### Screening crystals that contain aluminium for a target band gap

The task here is to pick out, from 14 crystals that contain aluminium, one with a band gap of 2.6 eV to within 0.2 eV. The band gap is calculated one crystal after another, using r2SCAN in GPAW 26.7.0. All structures come from an earlier relaxation with PBEsol.

The mean atomic mass is already known for each candidate:

| candidate | structure | mean atomic mass (u) |
|---|---|---|
| Al4Ga2As5P | Cm | 54.41 |
| AlNi | CsCl type | 42.84 |
| Y4AlGaN6 | R3 | 44.70 |
| AlIn2AsP2 | P3m1 | 65.58 |
| Al3GaPb2O8 | P1 | 49.50 |
| AlGa2N3 | Imm2 | 34.74 |
| ZnAlRe2Mo2 | Cm | 109.45 |
| Al2CoRu | P4/mmm | 53.49 |
| Al7As3P4 | Cm | 38.40 |
| ScAl3N4 | Pm-3m | 22.74 |
| AlAgAs2P2 | C2 | 57.77 |
| Al2In2SbP3 | Amm2 | 62.29 |
| YAlGa2O6 | R3 | 35.13 |
| AlAgS2 | P3m1 | 49.74 |

The choice leans on earlier results for crystals that contain aluminium, where a higher mean atomic mass has mostly meant a smaller band gap.

Al2CoRu goes first and comes out at 0.0 eV. The result is below the target, so the next candidate should have a lower mean atomic mass. ScAl3N4 has 22.74 u and comes out at 2.6 eV. That is the one. Finished after two runs.